This section determines, by calculation with LDA in SIESTA, the biaxial strain in the (0001) plane that gives B2PN (R3m) a volume per atom of 8.44 Å³ to within 0.03 Å³. At settings other than -2, -1, 0, +1 and +2 %, no runs could be done.

At 0 %, the first calculation yields 8.60 Å³. The current result is too high, and stretching a crystal usually gives it more volume. This fixes the side on which the next setting is chosen. At -1 % the calculation gives 8.45 Å³. With this value the tolerance is met, and the search is complete.